Searching crystals of three elements for a chosen density

We search among 10 crystals of three elements for one with a density of 3.356 g/cm³. A difference of 0.200 g/cm³ is allowed. Each candidate is calculated in turn with PBE in SIESTA. For each candidate we already know the mean atomic mass:

<table>
<tr><th>candidate</th><th>mean atomic mass (u)</th></tr>
<tr><td>BaSrF4 (Imma)</td><td>50.16</td></tr>
<tr><td>ZrVS8 (P422)</td><td>39.86</td></tr>
<tr><td>La2SeS (P4/mmm)</td><td>97.21</td></tr>
<tr><td>YAlF6 (P4/mmm)</td><td>28.73</td></tr>
<tr><td>TaCu3Te4 (P-43m)</td><td>110.25</td></tr>
<tr><td>In3Ag5O4 (C2/m)</td><td>78.98</td></tr>
<tr><td>Y4Bi3Sb (Pm-3m)</td><td>138.04</td></tr>
<tr><td>Ge2SeS (R-3m)</td><td>64.07</td></tr>
<tr><td>HfZnO3 (C2/m)</td><td>58.37</td></tr>
<tr><td>K2PdO2 (Immm)</td><td>43.32</td></tr>
</table>

Earlier results hold a useful hint for crystals of three elements. Those with a higher mean atomic mass tend to have a higher density. So the mean atomic mass guides the search.

The search begins with TaCu3Te4, which gives 6.800 g/cm³. The result is too high. A crystal with a lower mean atomic mass should help. We choose ZrVS8, at 39.86 u, and get 3.477 g/cm³. So this is the crystal we were looking for.